Biaxial strain in the (0001) plane needed to reach a target volume per atom for FeCoNi (P3m1)

At which biaxial strain in the (0001) plane does the volume per atom of FeCoNi (P3m1) reach 11.24 Å³, within 0.01 Å³? Calculations with PET-OMat-S in UPET answer this. Runs are possible only at 0, +0.5, +1 and +1.5 %.

The search begins at +0.5 %, with a result of 11.17 Å³.
So far the result is too low. Because stretching a crystal usually gives it more volume, the search turns to +1.5 %. The run there gives 11.32 Å³.
By a linear estimate, the target lies at about +0.97 %. Running at the nearest setting, +1 %, yields 11.25 Å³.
This falls within the tolerance, so the search for 11.24 Å³ ends with three runs.